To find the strain along [001] under uniaxial stress for which the mean nearest-neighbour distance of SiGe3 (P-4m2) is 2.432 Å (within 0.001 Å), I ran a series of r2SCAN calculations in GPAW. Only -1, 0, +1 and +2 % can be used as settings.

At 0 %, the first calculation yields 2.424 Å. The value so far is too low. Since stretching a crystal usually moves its atoms apart, I moved to +1 %, which gave 2.428 Å. A straight line through the last two runs reaches the target at about +2.0 %. The nearest available setting is +2 %, which gives 2.432 Å. That is close enough to the target of 2.432 Å, and no further runs were needed.